The question is at which share of Pd replaced by Pt the mean nearest-neighbour distance of Pd (fcc) reaches 2.7583 Å, within 0.0010 Å. We answer it with PBEsol calculations in Quantum ESPRESSO 7.5. For this question, the choice is limited to 0, 25, 50, 75 and 100 %, since those are the only settings at which runs are possible.

We start at 50 %. This gives 2.7480 Å. The value is below the target. With only one point we cannot tell the direction, so we try 0 %, which gives 2.7430 Å. The value moved away from the target, so we reverse and try 75 %. The result is 2.7584 Å. This is acceptably close to the target of 2.7583 Å, so the search is complete.

Below is the complete list of runs, kept in the order in which they were done.

```
share replaced (%),mean nearest-neighbour distance (Å)
50,2.7480
0,2.7430
75,2.7584
```